This search looked for a crystal among 13 crystals that contain palladium with a net spin moment per atom of 0.58 μB, within 0.04 μB. The net spin moment per atom was computed one candidate at a time, with PBEsol in Quantum ESPRESSO.

The following table gives the density of states near the Fermi level of the candidates, which had been calculated earlier.

```
candidate	structure	DOS within 0.2 eV of the Fermi level (states/eV per atom)
CoNi3PdPt3	P-4m2	1.167
Fe2Pd3Pt3	P4mm	1.000
CoPd	Pmmn	1.092
Zr2FePd3	R-3m	1.078
Co2PdPt	C2/m	1.044
Ni5Pd3	P2/m	1.581
FeCoNiPd	Pmmm	0.749
FeCo2Pd2	R3m	0.962
Co3Ni3Pd	R3	1.034
Fe2Co3Pd3	P4mm	0.764
Co3Pd2	I4/mmm	0.962
Fe2PdPt	Pmmm	0.635
FePd	CsCl type	1.452
```

Earlier results showed a trend for crystals that contain palladium: those with a higher density of states near the Fermi level mostly had a smaller net spin moment per atom. This guided which candidate was tried. The first calculation was for CoNi3PdPt3, and the result was 0.69 μB. To bring the value down, a candidate with a higher density of states near the Fermi level was needed. The choice was FePd, at 1.452 states/eV per atom, and its result was 1.70 μB. With FePd, the value moved away from the target instead of toward it. This showed that the density of states near the Fermi level alone did not decide the result, and the search was continued. Since the result was above the target, I moved to a higher density of states near the Fermi level and took Ni5Pd3 (1.581 states/eV per atom). This gave 0.58 μB. This was the crystal that was being looked for, so the search ended.